For B6PN5 (P-6m2), the aim is to find the pressure at which the mean nearest-neighbour distance becomes 1.5245 Å, within 0.0006 Å. This was done with r2SCAN+D3(BJ), using GPAW. Keep in mind that we can run it at 0, 2, 4 and 8 GPa, and at no other setting.

Starting at 0 GPa, the result was 1.5275 Å.
Up to now the value is too high. It is known that pressure usually brings the atoms closer together. Following that, the search moves on to 2 GPa, where the result is 1.5243 Å.
This result is close enough to 1.5245 Å, so no further runs are needed. The search took two runs in total.